## Screening crystals of space group P-4m2 by density of states near the Fermi level

The task was to find, among 10 crystals of space group P-4m2, one whose density of states near the Fermi level was 0.298 states/eV per atom within 0.020 states/eV per atom. Candidates were calculated one at a time with PBEsol in GPAW.

From earlier calculations, the candidates had the following values of volume per atom:

```
candidate    volume per atom (Å³)
HfPtS4                       18.1
VAl2Mo5                      14.7
Ca3Hf3Cd2C2                  20.7
Y2AgAuSb4                    23.3
SiPb3                        34.9
Li2CrSe2                     20.6
Fe3Co2Ni3                    10.8
Zr2CuAgSi4                   15.8
Mg2Co3Cu3C2                  11.1
FeCo2Ni4Pt                   11.2
```

We relied on a trend seen earlier for crystals of space group P-4m2, where those with a larger volume per atom mostly had a lower density of states near the Fermi level. We started with HfPtS4, which gave 0.505 states/eV per atom. The value exceeded the target, so we moved to a larger volume per atom and took Y2AgAuSb4 (23.3 Å³), which gave 0.292 states/eV per atom. It met the target of 0.298 states/eV per atom, so no further crystals were examined.